**Target band gap of Sr2ZnS3 (Pnma) and the corresponding share of Sr replaced by Ba**

The task is to find the share of Sr replaced by Ba at which the band gap of Sr2ZnS3 (Pnma) reaches 2.01 eV, to within 0.01 eV. Calculations with LDA in Quantum ESPRESSO 7.5 are used to answer it. The geometries used here are those obtained from an earlier relaxation with PBE. Runs are limited to 0, 12.5, 62.5, 87.5 and 100 %, and no intermediate settings are available.

At 100 % the result is 1.95 eV. Starting from an extreme setting produced a value that is too low, so every remaining candidate lies on the opposite side. Running 87.5 % next yields 1.98 eV. The last step went the right way but not far enough, so the next run was at 62.5 %. It gives 2.01 eV. This is within tolerance of the target, so the search ends after three runs.